### Al2SbP (P3m1): pressure required for a given density

Calculations with PBEsol in VASP 6.6.1 are used to find the pressure at which the density of Al2SbP (P3m1) equals 3.518 g/cm³ to within 0.005 g/cm³. Only 0, 0.5, 1 and 2 GPa are available as settings for the runs.

Starting at 1 GPa, the result is 3.542 g/cm³. The result so far is too high, and pressure raises the density. On that basis the search continues with 0 GPa, which returns 3.490 g/cm³. The last two runs, joined by a straight line, point to roughly 0.54 GPa. Run at 0.5 GPa: 3.516 g/cm³. This is within tolerance of the target, and the search ends.

The table below lists all runs described above, in the order in which they were made.

| pressure (GPa) | density (g/cm³) |
|---|---|
| 1 | 3.542 |
| 0 | 3.490 |
| 0.5 | 3.516 |